## A screen of films that contain scandium for a given minimum direct gap

Target: a minimum direct gap of 2.160 eV ± 0.100 eV, sought among 9 films that contain scandium. Each candidate is a separate LDA calculation in VASP. The table below lists the mean nearest-neighbour distance of each candidate, taken from earlier calculations.

```
candidate	crystal structure	film	mean nearest-neighbour distance (Å)
ScIn3Te4(100)	–	8 Å, Te at the surface	2.91
ScZnAlO4(11-20)	R3m	8.0 Å	1.88
ScIn3Te2Se2(100)	–	8 Å, Se at the surface	2.81
ScAlN2(110)	P4/mmm	6.4 Å	2.05
ScTaO4(001)	P2/c	5.1 Å	1.89
ScInO3(11-20)	R3c	5.4 Å	2.02
ScAlO3(11-20)	R-3	7.5 Å	1.87
LuScAl2N4(110)	–	8 Å, Lu at the surface	2.04
ScIn3Te2S2(100)	–	8 Å, S at the surface	2.74
```

Among films that contain scandium, a larger mean nearest-neighbour distance has mostly gone with a smaller minimum direct gap in earlier results. The search used this as a guide. First candidate: ScIn3Te4(100), 0.748 eV. Too low. Moving to a smaller mean nearest-neighbour distance, the search takes ScAlN2(110), at 2.05 Å, which returns 1.265 eV. With the result too low, the next choice is ScAlO3(11-20), which has a smaller mean nearest-neighbour distance (1.87 Å). The calculation gives 3.445 eV. Draw a straight line through the last two results. It reaches the target near a mean nearest-neighbour distance of 1.98 Å. The closest remaining candidate is ScInO3(11-20) (2.02 Å), and it gives 2.172 eV. The search ends with this crystal, whose result is within the tolerance.